The question here is which biaxial strain in the (001) plane brings the minimum direct gap of Mg4ZnO5 (I4/m) to 3.98 eV within 0.03 eV. It is answered with PBEsol calculations in SIESTA 5.4.2. The choice is limited to -2, -1, 0, +1 and +2 %, because runs were possible only at these settings.

The search begins at 0 %, and the result there is 3.77 eV. The value is too low. Since a single run does not show the direction, a second run follows at -1 %, giving 3.88 eV. A linear estimate based on the last two runs points to about -1.9 %. We therefore run at -2 %, the closest available setting, and obtain 3.98 eV. This is within the tolerance, so the search ended after three runs.